**A numerical search through films with (110) faces for a wanted electron affinity**

Using GPAW with HSE06@PBE, I determine which of 10 films with (110) faces has an electron affinity of 1.642 eV, to within 0.100 eV, by calculating one candidate after another. I took the crystal structures from a previous relaxation with r2SCAN.

Known values of the band gap, from earlier calculations, for each candidate:

| candidate | crystal structure | film | band gap (eV) |
|---|---|---|---|
| HfO2(110) | I4_1/amd | 8.4 Å | 5.5 |
| Li2S(110) | antifluorite | 22.1 Å | 4.4 |
| BAs(110) | zinc blende | 6.8 Å | 1.3 |
| Cs2SnCl6(110) | Fm-3m | 14.6 Å | 4.0 |
| CdSe(110) | zinc blende | 6.6 Å | 2.2 |
| Cs2SiF6(110) | Fm-3m | 12.5 Å | 8.5 |
| SrS(110) | rock salt | 16.9 Å | 3.2 |
| YAuSn(110) | half-Heusler | 4.7 Å | 0.6 |
| AgInTe2(110) | I-42d | 9.1 Å | 1.8 |
| Cs2NaInCl6(110) | Fm-3m | 11.1 Å | 4.3 |

Among films with (110) faces, a larger band gap has mostly gone with a smaller electron affinity in earlier results. I let this guide my choice. The first candidate is YAuSn(110), which gives 3.179 eV. The last value is too high. I continue with SrS(110), whose band gap of 3.2 eV is larger, and get 1.663 eV. This is the crystal sought. The search is complete.